# Finding the share of Te replaced by Se that gives Zn4Cd2Te3S3 (Cm) a chosen lattice parameter b

We seek the share of Te replaced by Se at which Zn4Cd2Te3S3 (Cm) has a lattice parameter b of 4.02 Å, to within 0.01 Å, and we use Stillinger-Weber in LAMMPS 22 Jul 2025 to find it. The setting must come from the list 0, 33.3, 66.7 and 100 %, as these are the only values at which a run is possible.

The first run, at 66.7 %, gives 4.06 Å. This value is too high, and one run does not tell us which way to go, so we add a second run at 100 %. It gives 4.02 Å. Here the result reaches the target of 4.02 Å within the tolerance, and the search ends.